In this exercise, the formation energy of 13 crystals that contain titanium is calculated one candidate at a time, using MACE-MPA-0 in MACE, until one comes within 0.10 eV/atom of -0.61 eV/atom. Earlier calculations give the mean nearest-neighbour distance of each candidate, as listed in the table below.

```
candidate               mean nearest-neighbour distance (Å)
Sr2TiIrO6 (I4/m)                                      2.110
HfTiCN (R3m)                                          2.200
TiAl6W (C2/m)                                         2.640
BaTiAl2O6 (P2_1/m)                                    1.873
TiMoSnC (Pmm2)                                        2.170
TiPt2IrSi4 (Pm)                                       2.454
TiNbTe2Se2 (Pm)                                       2.640
Ti3N2O3 (Cmc2_1)                                      1.933
TiSnO4 (Pmma)                                         1.857
Hf3TiO8 (P-43m)                                       2.009
Ba2SrTi4PbO12 (I4/mmm)                                2.152
NaLuTi2O6 (Amm2)                                      1.963
MgTiO3 (C2/c)                                         1.857
```

In earlier results for crystals that contain titanium, crystals with a larger mean nearest-neighbour distance have usually had a higher formation energy. The search makes use of this trend.

The first candidate is Sr2TiIrO6, whose formation energy comes out at -2.54 eV/atom. Since the value is too low, we try TiPt2IrSi4, whose mean nearest-neighbour distance is larger at 2.454 Å. The result is -0.66 eV/atom. That matches the target of -0.61 eV/atom within the tolerance, and the search is complete after two runs.